Of 10 crystals that contain mercury, which reaches an elastic constant C44 of 25 GPa, within 1 GPa? Calculations with LDA in GPAW 26.7.0 answer this, one candidate at a time.

Earlier calculations give the formation energy for each candidate, as follows.

| candidate | formation energy (eV/atom) |
|---|---|
| MgZnCdHgTe4 (I-4) | -0.434 |
| HgCdSe2 (P-4m2) | -0.378 |
| Hg2Pd (P4/mmm) | -0.212 |
| ZnHgS2 (P3m1) | -0.557 |
| ZnHg2Te3 (I-4m2) | -0.229 |
| MgHgS2 (P-4m2) | -0.898 |
| MgHgS2 (P3m1) | -0.894 |
| Hg2Ir (P4/mmm) | 0.149 |
| MgHg2Te3 (P3m1) | -0.382 |
| LiHgP (half-Heusler) | -0.374 |

Within crystals that contain mercury, earlier results show formation energy and elastic constant C44 mostly rising together, a higher formation energy with a higher elastic constant C44. This guides the search.

Hg2Ir is calculated first and gives 76 GPa. The value lies above the target, so ZnHgS2 is chosen for its lower formation energy, -0.557 eV/atom. It yields 21 GPa. Drawing a straight line through the two most recent results points to a formation energy of roughly -0.506 eV/atom. Among the candidates left, MgZnCdHgTe4 lies closest, at -0.434 eV/atom, and its calculation returned 22 GPa. The result lies below the target, so MgHg2Te3 is tried next, as its formation energy is higher (-0.382 eV/atom). It gives 11 GPa. Contrary to the rule of thumb, the result for MgHg2Te3 moved away from the target, which shows that formation energy is not all that counts. Since the value is too low, we choose ZnHg2Te3, which has a higher formation energy of -0.229 eV/atom. The calculation yields 25 GPa. That is close enough to the target, and this crystal is the one looked for.